At which biaxial strain in the (001) plane does the band gap of Si3GeO8 (Pmmm) reach 5.99 eV? A deviation of 0.03 eV is allowed. The runs use GLLB-SC in GPAW. The crystal structures were relaxed beforehand with PBEsol. The settings at which a calculation may be performed are restricted to 0, +0.8, +1.6 and +2.4 %.

The search begins at 0 %. There the value is 6.46 eV.

The first run used a setting at one end of the range. Its result was too high. Only settings on one side remain. The next run uses +0.8 %. It gives 6.23 eV.

A straight line through the last two runs reaches the target at about +1.63 %. The nearest available setting is +1.6 %. It gives 6.00 eV.

The target is 5.99 eV, and this is within the tolerance. We stop here.